The aim is to find the pressure at which GaAs (zinc blende) has a band gap of 0.467 eV, within 0.010 eV. The runs were made with PBEsol in Elk 10.4.9. Only the settings 0, 0.5, 1, 1.5 and 2 GPa are available for runs.

At 0 GPa, the first run yields 0.418 eV.

The first run used a setting at one end of the available range, and its result was too low. Only settings on one side of it remain, so the next run uses 0.5 GPa, which gives 0.469 eV.

This is close enough to the target to fall within the tolerance, and the search finishes with two runs.